## Matching a target band gap among crystals that contain chlorine

The aim was to find which of 9 crystals that contain chlorine had a band gap of 6.8 eV, within 0.2 eV. The band gap was calculated with PBE0 in VASP, one candidate at a time. Before these calculations, all structures had been relaxed using r2SCAN+D3(BJ). Each candidate was listed with its mean atomic mass, which was known beforehand.

| candidate | mean atomic mass (u) |
|---|---|
| Na2La2AsCl5 (I4/mmm) | 57.60 |
| HfCl4 (P2/c) | 64.06 |
| ZrHfCl8 (P2) | 55.33 |
| Na2La2BiCl5 (I4/mmm) | 71.00 |
| Na2La2SbCl5 (I4/mmm) | 62.28 |
| Na2La2NCl5 (I4/mmm) | 51.51 |
| NbCl3O (P4_2/mnm) | 43.05 |
| ZrCl4 (P2/c) | 46.60 |
| SnH9C3Cl (P2_1/m) | 14.23 |

For crystals that contain chlorine, earlier results showed that the band gap was mostly smaller where the mean atomic mass was higher. The search made use of this.

Calculation began with NbCl3O, whose band gap came out at 4.4 eV.

The result fell short of the target, and SnH9C3Cl, whose mean atomic mass was 14.23 u, was chosen for its lower mean atomic mass. It gave 6.8 eV.

With this result, the crystal that had been sought was found after two runs.